The question addressed here is the share of Zn replaced by Mg needed for the density of Zn2TeSe (I-42d) to reach 3.77 g/cm³ within 0.09 g/cm³. It is answered by PBEsol calculations run in the unnamed code. Calculations are available only at 0, 25, 50, 75 and 100 %.

The first run, at 75 %, gives 4.04 g/cm³.

The value exceeds the target, but one run alone does not reveal the direction to go. A second run at 25 % gives 5.04 g/cm³.

A straight line through the last two runs reaches the target at about 88 %. The nearest available setting is 100 %, which gives 3.59 g/cm³.

The neighbouring settings 75 % and 100 % give results on either side of 3.77 g/cm³, both outside the tolerance. No setting in the search satisfies it. The best available is 100 %, with 3.59 g/cm³, while a linear estimate puts the target at about 90 %.